For AlFe3 (Fm-3m), the biaxial strain in the (111) plane is varied until the orbital moment of the most magnetic element comes to 0.051 μB, within 0.001 μB. The calculations use PBEsol in the unnamed code. Runs are possible at -2, -1, 0, +1 and +2 % only.

The first run, at 0 %, gives 0.054 μB. Since one run cannot show the direction, and the value is above the target, the next run is at +1 %. It yields 0.055 μB. From the last two runs, a linear estimate gives roughly −3.0 %. The closest setting that can be used is −2 %. It yields 0.046 μB. Since the results at −2 % and 0 % bracket the target, a run at −1 %, between them, comes next. It yields 0.050 μB. This is within the tolerance, and the search ends after four runs. Exactly 0.051 μB corresponds to roughly −0.75 %, interpolated between the runs.

The following table gives all runs in the order in which they were carried out.

\begin{tabular}{lr}
\hline
strain (\%) & orbital moment of the most magnetic element (μB) \\
\hline
0 & 0.054 \\
1 & 0.055 \\
-2 & 0.046 \\
-1 & 0.050 \\
\hline
\end{tabular}